Selecting from crystals of four elements a crystal of given transverse speed of sound

We seek, among 12 crystals of four elements, a crystal with a transverse speed of sound of 2.007 km/s to within 0.080 km/s. Each candidate is calculated in turn with PBEsol, using GPAW.

As a starting point, the following table lists the volume per atom for each candidate, as known from earlier calculations.

```
candidate	structure	volume per atom (Å³)
BaSrTi2O6	Fm-3m	12.26
Cu4SiGeTe6	Cm	25.80
Cs2AgBiBr6	Fm-3m	35.08
MgZnCd2O4	P3m1	13.89
AlTlAsP	P3m1	24.83
MgAl4PbO8	F-43m	10.79
ZrHfTeO3	Pmm2	17.84
ScInCu2O4	C2/m	13.16
Y2AsPO8	I-4m2	12.50
K2NaRhF6	Fm-3m	14.65
BaHf2PbO6	Pmm2	14.38
MgCdHgSe3	P3m1	27.71
```

Earlier results for crystals of four elements show that those with a larger volume per atom mostly have a lower transverse speed of sound. This guides the choice among the candidates.

We begin with MgAl4PbO8, for which the calculation gives 2.978 km/s.

To bring the result down, a crystal with a larger volume per atom is chosen, namely K2NaRhF6 at 14.65 Å³, and it yields 2.501 km/s.

Taking the last two results as lying on a straight line, one expects the target near a volume per atom of 18.65 Å³. We therefore calculate ZrHfTeO3, whose volume per atom of 17.84 Å³ is the closest left, and obtain 2.027 km/s.

This time the target is met: ZrHfTeO3 gives 2.027 km/s, found after three runs.